Density of SnSiO4 (Cmmm) as a function of biaxial strain in the (001) plane

Target: a density of 5.643 g/cm³ (within 0.010 g/cm³) for SnSiO4 (Cmmm). The biaxial strain in the (001) plane is varied and each setting is calculated with rigid-ion Morse in LAMMPS. Calculations are available only at 0, +1, +2 and +3 %.

Starting at +1 %, the run gives 5.715 g/cm³. The last result is too high. As stretching a crystal usually lowers its density, the next candidate is +3 %, whose run gives 5.568 g/cm³. A straight line through the last two runs reaches the target at about +2.0 %. The nearest available setting, +2 %, gives 5.641 g/cm³. The result lies within the tolerance, and the search stops here.